## Searching films with (0001) faces for a target ionisation energy

Which of 12 films with (0001) faces has an ionisation energy of 4.4 eV, within 0.2 eV? We calculate the ionisation energy one candidate at a time with PBEsol in GPAW 26.7.0. All structures come from a prior relaxation with PBE. The table below lists the band gap of each candidate from earlier calculations.

| candidate | crystal structure | film | band gap (eV) |
|---|---|---|---|
| Si2SO3(0001) | – | 7 Å, S at the surface | 2.8 |
| GeO2(0001) | P3_221 | 9.6 Å | 3.4 |
| SrCd2P2(0001) | – | 15 Å, Cd at the surface | 0.6 |
| AlGaO3(0001) | R-3 | 13.4 Å | 3.5 |
| MgSiO3(0001) | R-3 | 9.1 Å | 4.1 |
| SrZnCdP2(0001) | – | 15 Å, Zn at the surface | 0.4 |
| MgGeO3(0001) | R-3 | 13.9 Å | 3.6 |
| SiO2(0001) | P3_121 | 12.9 Å | 3.7 |
| GaInO3(0001) | R-3 | 9.5 Å | 1.7 |
| Si(0001) | P6_3/mmc | 15.9 Å, H-capped | 0.7 |
| Si2SeO3(0001) | – | 7 Å, Se at the surface | 2.3 |
| SrCdPbP2(0001) | – | 15 Å, Pb at the surface | 0.3 |

We choose candidates using a trend from earlier results for films with (0001) faces: where the band gap is larger, the ionisation energy is mostly higher.

For Si2SO3(0001), the first candidate, we get 7.1 eV.

The result is too high. Next comes SrCdPbP2(0001), whose band gap is smaller at 0.3 eV, and it yields 3.5 eV.

A straight line through the last two results puts the target at a band gap of about 0.9 eV. Of the crystals left, Si(0001) comes nearest, with 0.7 eV. It gives 4.4 eV.

The search therefore ends with this crystal as the one we are looking for.